### Screening of crystals that contain molybdenum for a target transverse speed of sound

This record covers a search among 10 crystals that contain molybdenum for a transverse speed of sound of 5.571 km/s within 0.070 km/s. The transverse speed of sound of each candidate was calculated individually, using PBEsol in the unnamed code. Previously calculated volumes per atom of the candidates are listed below.

```
candidate  structure  volume per atom (Å³)
Nb2Mo         I4/mmm                16.678
VMoN2          P-6m2                 9.143
WMo           P4/nmm                15.502
NbMoN2         P-6m2                10.269
MoSiC2           R3m                11.467
Al4CuMo       I4/mmm                17.343
WMo        CsCl type                15.494
W3Mo           Fm-3m                15.603
WMo3           Fm-3m                15.420
TaMoN2         P-6m2                10.283
```

The candidates were ordered using a trend found in earlier results for crystals that contain molybdenum: those with a larger volume per atom mostly had a lower transverse speed of sound.

Run one was done for W3Mo and gave 2.942 km/s. To bring the value up, a smaller volume per atom was needed. NbMoN2, at 10.269 Å³, was calculated and returned 4.788 km/s. Since the value fell short of the target, VMoN2 was chosen for its smaller volume per atom of 9.143 Å³. The result was 5.535 km/s. This crystal fulfilled the target, 5.571 km/s, and the search ended after three runs.